The question here is which of 11 crystals that contain gallium has a formation energy of -0.188 eV/atom, within 0.040 eV/atom. The formation energy is calculated with PBE+D3(BJ) in CP2K, for one candidate at a time.

Each candidate's mean atomic mass is known beforehand, as the following table shows.

<table>
<tr><th>candidate</th><th>structure</th><th>mean atomic mass (u)</th></tr>
<tr><td>GaAgSeS</td><td>P-6m2</td><td>72.2</td></tr>
<tr><td>Ga6BSb4As3</td><td>R3m</td><td>81.5</td></tr>
<tr><td>CsGaS2</td><td>C2/c</td><td>66.7</td></tr>
<tr><td>Ga2In4Sb3As3</td><td>Cm</td><td>99.1</td></tr>
<tr><td>AlGaCu2O4</td><td>P-3m1</td><td>36.0</td></tr>
<tr><td>Ga3In2As3P2</td><td>Cm</td><td>72.6</td></tr>
<tr><td>GaInAsN</td><td>R3m</td><td>68.4</td></tr>
<tr><td>Ga8Se7S</td><td>Cm</td><td>71.4</td></tr>
<tr><td>Al3Ga3SbAs5</td><td>Cm</td><td>65.5</td></tr>
<tr><td>Sr2Al5Ga3</td><td>P2</td><td>51.9</td></tr>
<tr><td>GaHgSeS</td><td>P3m1</td><td>95.3</td></tr>
</table>

Among crystals that contain gallium, a higher mean atomic mass has mostly gone together with a higher formation energy in earlier results. The search makes use of this tendency.

1. Taking CsGaS2 as the first candidate, we obtain a formation energy of -1.186 eV/atom.
2. This is too low, so a crystal with a higher mean atomic mass comes next: Ga2In4Sb3As3, whose mean atomic mass is 99.1 u. It gives -0.104 eV/atom.
3. Joining the last two results by a straight line suggests a mean atomic mass of about 96.6 u for the target. Among the crystals not yet calculated, GaHgSeS, with 95.3 u, lies nearest, and its result is -0.214 eV/atom.

With this value inside the tolerance, the crystal in question has been found.